Among 15 crystals that contain oxygen, we look for one whose maximum zone-centre phonon frequency without LO shift comes to 1062.9 cm⁻¹ within 20.0 cm⁻¹, calculating the maximum zone-centre phonon frequency without LO shift with rigid-ion Morse in LAMMPS for one candidate after another.

Previous calculations have already established the mean nearest-neighbour distance of the candidates, and these values are listed here.

| candidate | structure | mean nearest-neighbour distance (Å) |
|---|---|---|
| Zr2SiSnO8 | I-4m2 | 1.80 |
| Sr2CaO3 | P-3m1 | 2.49 |
| Ba2CaTi3O9 | P4/mmm | 2.12 |
| BaSr3O4 | Pm-3m | 2.62 |
| ZrSiO4 | F-43m | 1.68 |
| CaMnSnO4 | Imma | 2.10 |
| TiSiO4 | F222 | 1.66 |
| MgNiO2 | C2/m | 2.10 |
| BaZrAl2O6 | P2_1/c | 1.84 |
| SrMgTi2O6 | Fm-3m | 2.10 |
| CaMgO2 | R-3m | 2.23 |
| Zr2TiSiO8 | I-4 | 1.80 |
| Mg2ZrSiO6 | R3 | 1.91 |
| Mg5Zn2O7 | R-3m | 2.11 |
| Li2O | antifluorite | 2.00 |

Earlier results for crystals that contain oxygen show that those with a larger mean nearest-neighbour distance mostly have a lower maximum zone-centre phonon frequency without LO shift. This guides the choice among the candidates.

We begin with Mg2ZrSiO6, for which the calculation gives 839.4 cm⁻¹. The value is below the target, and the next candidate is therefore TiSiO4, whose mean nearest-neighbour distance of 1.66 Å is smaller. Its result is 1058.0 cm⁻¹. This is the crystal that was sought, and the search ends here.